LuZrAu4 (C2/m): adjusting share of Au replaced by Pt to reach a chosen bulk modulus

At which share of Au replaced by Pt does the bulk modulus of LuZrAu4 (C2/m) come to 128.86 GPa, within 2.00 GPa? We answer this with SevenNet-l3i5 runs in SevenNet. The setup allows runs at 25, 50, 75 and 100 % and at no other settings.

First run at 75 %: 149.32 GPa. The result lies above the target. To find out which way to go, we run at 100 % and get 168.18 GPa. We fit a straight line to the last two runs, which hits the target near 48 %. The run at 50 %, closest to that, gives 142.41 GPa. A straight line through the last two runs reaches the target at about 24 %. The nearest available setting is 25 %, and it gives 128.55 GPa. Target reached: 25 % gives 128.55 GPa. Total: four runs.